This search runs through 16 crystals of two elements to find a minimum direct gap of 2.7 eV, allowing 0.2 eV. Calculations with PBE in VASP 6.6.1 are done for one crystal at a time. All structures had been relaxed with LDA before these calculations.

The mean atomic mass of each candidate is already known and is listed below.

| candidate | structure | mean atomic mass (u) |
|---|---|---|
| Ta2O5 | Cmmm | 63.13 |
| Ta2O5 | Pbam | 63.13 |
| Ta2O5 | I4/mmm | 63.13 |
| GeO2 | P3_121 | 34.88 |
| SnC | P6_3mc | 65.36 |
| SnO2 | rutile | 50.24 |
| PbTe | rock salt | 167.40 |
| Ga2S3 | Imm2 | 47.13 |
| In2O3 | R-3c | 55.53 |
| Na2S | antifluorite | 26.01 |
| GeO2 | P6_222 | 34.88 |
| LiF | rock salt | 12.97 |
| SiO2 | P4_12_12 | 20.03 |
| PdAs2 | C2/c | 85.42 |
| ZrO2 | P2_1/c | 41.07 |
| ZnO | P4_2/mnm | 40.69 |

Previous results for crystals of two elements relate the two properties. Those with a higher mean atomic mass mostly have a smaller minimum direct gap, and this directs the choice. Starting with SnO2, the result is 1.3 eV. The result falls short of the target. The next candidate should have a lower mean atomic mass, and Na2S, at 26.01 u, is chosen. It yields 2.7 eV. The search is complete. This crystal is the one that was looked for.